I want the biaxial strain in the (0001) plane that brings the in-plane stress of TiSe (NiAs type) to -4.5 GPa, within 0.4 GPa, and I find it through rev-vdW-DF2 calculations in VASP. Only the following settings can be used for a run: -2.4, -1.2, +1.2 and +2.4 %.

Starting at +2.4 %, I get 3.7 GPa. At this point the result was too high. It is known that more stretching needs more tensile stress, so the next run used +1.2 % and gave 2.0 GPa. The straight line through the last two results crosses the target at about -3.4 %. At the nearest setting, -2.4 %, I get -4.8 GPa. That is within the tolerance, so the search stops here.